We look for the strain along [010] under uniaxial stress at which Si2Ge9Sn (Cm) has a density of 4.89 g/cm³, within 0.01 g/cm³, and run PBEsol calculations in GPAW to find it. For this question, the data set offers runs at 0, +1.5, +3 and +4.5 % and nowhere else.

We start at 0 % and obtain 4.93 g/cm³. Because the value is too high and stretching a crystal usually lowers its density, the search chooses +3 % next. That run returns 4.85 g/cm³. A straight line through the last two runs reaches the target at about +1.5 %. The nearest available setting is +1.5 %, which gives 4.89 g/cm³. This lies within the tolerance, so the search stops.